Target: effective electron mass = 0.33 mₑ ± 0.02 mₑ. Candidates: 13 crystals of three elements. Method: r2SCAN in VASP 6.6.1, one candidate per run. The table lists the band gap of each candidate as obtained in earlier calculations.

```
candidate  structure  band gap (eV)
YGaO3            R3c           4.58
Y5GaN6          Amm2           1.06
RbAuSe          Cmcm           2.14
Ga7As6P          R3m           1.07
CdCu2I4        I-42m           1.69
Al3InN4        Pm-3m           2.72
Si5Ge7P16         P1           0.53
Al2In3Sb5         C2           0.79
SiGe5N8         R-3m           2.66
H4NF          P6_3mc           6.60
BaZrO3          I4/m           3.72
CaGa2Te4        Cccm           0.62
Si2Ge3Sn        Imm2           0.47
```

For crystals of three elements, earlier results indicate that the effective electron mass is mostly larger where the band gap is larger. The search uses this as a guide.

Starting with BaZrO3, the calculated effective electron mass is 1.80 mₑ. Since the value lies above the target, Si2Ge3Sn is chosen for its smaller band gap of 0.47 eV. It yields 0.26 mₑ. A linear estimate gives about 0.62 eV for the band gap required. Among the candidates not yet calculated, CaGa2Te4 is closest at 0.62 eV. Its result is 0.24 mₑ. Contrary to the guide, CaGa2Te4 moves the result away from the target. The band gap is therefore not the only factor, and the search goes on. Since the value lies below the target, Y5GaN6 is chosen for its larger band gap of 1.06 eV. It yields 0.32 mₑ. With this result the crystal matches the target of 0.33 mₑ within the tolerance, and the search stops.